Which of 12 crystals that contain titanium had a mean nearest-neighbour distance of 2.083 Å, within 0.040 Å? To find out, we calculated the mean nearest-neighbour distance of one candidate at a time, using PBE in VASP 6.6.1.

Before starting, we collected the known mean atomic mass of each candidate in a table.

```
candidate   structure  mean atomic mass (u)
TiAlCN            R3m                 25.22
TiWC2            R-3m                 63.93
ScTiO3           R-3c                 28.16
Ti2Pd          I4/mmm                 67.38
Ti3NbO8          P2/m                 30.37
TiTaAg2          P2/m                111.14
TiTa3C4          Cmmm                 79.85
Ti2NbRu4Mo       Pmmm                 86.11
Ti2Si3C5         P3m1                 24.00
Zr2TiAl       Heusler                 64.32
TiCrCN            R3m                 31.47
TiSiC2             Pm                 24.99
```

From earlier results we knew that, for crystals that contain titanium, the mean nearest-neighbour distance mostly rose with the mean atomic mass. So when we needed a larger mean nearest-neighbour distance, we looked at candidates with a higher mean atomic mass. The search started with TiTaAg2. The calculation gave 2.847 Å. We were above the target. Following the rule of thumb, we tried TiWC2, whose mean atomic mass of 63.93 u is lower. The result was 2.170 Å. This was too high, so next we chose a crystal with a lower mean atomic mass: TiCrCN, whose mean atomic mass is 31.47 u. It gave 2.072 Å. Its result fell within the tolerance of the target, and we ended the search after three runs.